The aim is to find, among 9 crystals of three elements, one whose volume per atom comes to 24.63 Å³, within 0.40 Å³. I ran PBEsol in GPAW for one candidate at a time. The mean atomic mass of each candidate was already known. I list it below.

| candidate | mean atomic mass (u) |
|---|---|
| MgGa6Co6 (P6/mmm) | 61.2 |
| Zn5PbSe6 (P3m1) | 84.0 |
| PbTeO3 (P2_1/m) | 76.6 |
| Ga2AsP (R3m) | 61.3 |
| PtPN3 (Amm2) | 53.6 |
| Cu3TeSe (Pm) | 79.4 |
| MgCuAg (Imma) | 65.2 |
| Al3AsP2 (Imm2) | 36.3 |
| NaBiSe2 (R3m) | 97.5 |

In my earlier results for crystals of three elements, those with a higher mean atomic mass mostly also have a larger volume per atom. I used this to guide the choice, but only within crystals of three elements.

I started with Cu3TeSe, whose volume per atom came out as 17.58 Å³. To bring the value up, I turned to a crystal with a higher mean atomic mass. That was NaBiSe2, at 97.5 u, which gave 33.41 Å³. A straight line through the last two results puts the target at a mean atomic mass of about 87.5 u. Of the candidates left, Zn5PbSe6 comes nearest with 84.0 u, and it gave 24.39 Å³. Zn5PbSe6 gives 24.39 Å³, close enough to 24.63 Å³. In total I needed three runs.